**Finding a target density of states near the Fermi level in crystals that contain tungsten**

This search covers 13 crystals that contain tungsten. The target is a density of states near the Fermi level of 0.8 states/eV per atom, within 0.1 states/eV per atom, and each candidate gets its own revPBE run in GPAW. Geometries were taken from an earlier relaxation with PBE. We already have the mean atomic mass for each crystal, listed below.

| candidate | structure | mean atomic mass (u) |
|---|---|---|
| MnWO4 | Cmmm | 50.5 |
| WO2 | rutile | 71.9 |
| HfWTe8 | P422 | 138.3 |
| TaWC2 | R-3m | 97.2 |
| TiWSnTe6 | Cm | 124.0 |
| AgW3 | P2/m | 164.8 |
| WMoSb2 | P-6m2 | 130.8 |
| WSiGe | I4mm | 94.9 |
| HfTaW | Imma | 181.1 |
| AlPtW6 | Pm-3 | 165.6 |
| HfVW | Imma | 137.8 |
| HfW2N3 | P-3m1 | 98.0 |
| PtW3 | P2/m | 186.7 |

For crystals that contain tungsten, those with a higher mean atomic mass mostly have a higher density of states near the Fermi level. We use this to choose the next candidate.

We start with HfWTe8, which gives 0.3 states/eV per atom. Since the result is too low, the next candidate has a higher mean atomic mass: HfTaW, at 181.1 u, giving 1.1 states/eV per atom. A straight line through the last two results puts the target at a mean atomic mass of about 165.1 u. Of the remaining crystals, AgW3 comes nearest (164.8 u). It gives 0.7 states/eV per atom. The result meets the target of 0.8 states/eV per atom, so this is our crystal.